At what biaxial strain in the (001) plane does the mean nearest-neighbour distance of K4Na4SiGe3As8 (C2) reach 2.7543 Å, within 0.0030 Å? We answer this with PBE calculations in VASP. Keep the available settings in mind. They are -3.6, -2.4, -1.2 and 0 %, and nothing in between.

We start at 0 %. The result is 2.7739 Å.
With the value too high, we look to what we know: stretching a crystal usually moves its atoms apart. This points to -1.2 %, which gives 2.7547 Å.
That falls within the tolerance. We are done after two runs.